Screening films that contain gallium for a target surface energy

Using VASP 6.6.1 with PBE, we screen 10 films that contain gallium one by one for a surface energy of 1.649 J/m² within 0.020 J/m². Previously calculated mean nearest-neighbour distances of the candidates are given below.

```
candidate         crystal structure    film  mean nearest-neighbour distance (Å)
Al2GaAs2P(100)                I-4m2   8.0 Å                                 2.41
GaNi2Bi(100)                 Pmn2_1   6.1 Å                                 2.47
AlGaBiSb(11-20)                 R3m   4.5 Å                                 2.68
AlGa5N6(10-10)                 P31m  14.4 Å                                 1.91
GaSb(10-10)                wurtzite   3.8 Å                                 2.66
ScAl2GaN4(110)                 P4mm  10.7 Å                                 2.02
Al3Ga2As5(11-20)                R3m   4.1 Å                                 2.42
AlGa2P2N(010)                    Cm   5.5 Å                                 2.06
Al2Ga3Sb5(100)                I-4m2   6.6 Å                                 2.69
AlGaSbAs(010)                    Cm  10.5 Å                                 2.52
```

The choice is guided by earlier results for films that contain gallium: those with a larger mean nearest-neighbour distance mostly have a lower surface energy.

The calculation begins with ScAl2GaN4(110) and yields 0.850 J/m². To raise the result, the next candidate has a smaller mean nearest-neighbour distance: AlGa5N6(10-10) at 1.91 Å, yielding 1.653 J/m². This crystal meets the target of 1.649 J/m², ending the search after two runs.